Selecting a crystal from crystals of four elements by its density

To find the crystal among 10 crystals of four elements whose density is 12.918 g/cm³, within 0.200 g/cm³, the candidates were calculated one by one with VASP at the AM05 level. Each candidate is listed below together with its mean atomic mass, which was known in advance.

| candidate | structure | mean atomic mass (u) |
|---|---|---|
| Sr2ZrTiO6 | I4/m | 41.0 |
| ZrHfPb2O6 | R3m | 78.0 |
| HfTaGaCo3 | P-6m2 | 101.0 |
| NaNb2AgO6 | R3 | 41.3 |
| ZrTiPb2O6 | P4mm | 64.9 |
| Ba2ZrHfO6 | Fm-3m | 64.0 |
| Ca2ZrTaO6 | P4/mmm | 44.8 |
| TiTaPb2O6 | P4/mmm | 73.9 |
| Cd6TeSeS4 | P3m1 | 84.1 |
| Nb2WCN2 | Amm2 | 68.3 |

For crystals of four elements, earlier results indicate that a higher mean atomic mass usually goes together with a higher density. This helped in deciding which candidate to try. The search begins with NaNb2AgO6, for which the calculation gives 5.689 g/cm³. Since the result is too low, I chose a crystal with a higher mean atomic mass next, namely HfTaGaCo3 (101.0 u), and it gives 12.794 g/cm³. This is close enough to the target of 12.918 g/cm³, so this crystal is the one that was sought, found after two runs.